Which of these 12 crystals of four elements has a minimum direct gap of 4.21 eV, to within 0.10 eV? We find out by calculating candidates one after another with PBEsol0 in VASP. The crystal structures had been relaxed beforehand with PBE. Here is the known mean atomic mass for every candidate.

| candidate | mean atomic mass (u) |
|---|---|
| Mg2HfSiO6 (R3) | 35.12 |
| SrTi2PbO6 (I4mm) | 48.65 |
| Al5Sb2As2P (Cm) | 55.92 |
| SrMgTi2O6 (I4mm) | 30.37 |
| Sr2CaTi2O7 (I4mm) | 35.25 |
| Bi4AsBrO4 (C2/m) | 105.47 |
| LaCuSbCl (R3m) | 89.92 |
| Sc2AlBiO6 (R3) | 42.19 |
| YMg2VO6 (Cc) | 28.45 |
| Al2Ga4As3P3 (P3m1) | 54.21 |
| PbBiSbO6 (P312) | 70.44 |
| Li8GePbO8 (Amm2) | 25.74 |

For crystals of four elements, earlier results point to a trend: as the mean atomic mass goes up, the minimum direct gap mostly goes down. So a higher mean atomic mass suggests a smaller minimum direct gap, and we pick accordingly. Our first run is on Al2Ga4As3P3, which gives 2.26 eV. Since the value is too low, we try Li8GePbO8, which has a lower mean atomic mass of 25.74 u. Result: 4.15 eV. This crystal fits the requirement, which wraps up the search after two runs.